**Band gap of Sr2ZrTiO6 (P4/mcc) as a function of biaxial strain in the (001) plane**

At which biaxial strain in the (001) plane does Sr2ZrTiO6 (P4/mcc) reach a band gap of 2.549 eV, within 0.009 eV? This is determined by calculations with PBE in Quantum ESPRESSO 7.5. Structure relaxation was carried out with PBEsol prior to the calculations reported here. Runs exist for 0, +1, +2 and +3 % only. Other settings are not covered.

The search starts at 0 %, which gives 2.677 eV.

After the first run, at a boundary setting, the value exceeded the target. The search continues on the one remaining side with +1 %, which yields 2.607 eV.

Fitting a straight line to the last two results puts the target near +1.8 %. The run at +2 %, the closest available setting, gives 2.543 eV.

This is within the tolerance, and the search ends.